**Searching crystals of space group Imm2 for a chosen shear modulus**

Here is our question. Which of 12 crystals of space group Imm2 has a shear modulus of 38.73 GPa, within 2.00 GPa? We calculate the shear modulus for one candidate at a time, using LDA in CP2K 2026.2.

For each candidate, the mean nearest-neighbour distance has been calculated before. These values are collected below.

```
candidate,mean nearest-neighbour distance (Å)
Al2InSbAs2,2.5023
Al2InAs3,2.4597
Cd4HgS5,2.5124
AlIn4AsP4,2.4909
Si2Ge3Sn,2.4021
Al3Sb2P,2.4539
Mg3Se2S,2.4853
Si2Ge3Pb,2.4105
Si2Ge2PbC,2.1032
ZnCd2Te3,2.6713
Si5Ge,2.3375
In3As2P,2.5615
```

For crystals of space group Imm2, a larger mean nearest-neighbour distance mostly goes with a lower shear modulus. Earlier results show this. It helps us pick the next candidate.

The first candidate is ZnCd2Te3. Its shear modulus comes out as 18.19 GPa. This result is too low. So we pick a crystal with a smaller mean nearest-neighbour distance. We choose Al2InSbAs2, whose mean nearest-neighbour distance is 2.5023 Å. It gives 33.79 GPa. By a straight line through the last two points, the target lies near 2.4488 Å in mean nearest-neighbour distance. Al3Sb2P (2.4539 Å) is nearest and gives 36.91 GPa. This crystal fits. The search is over.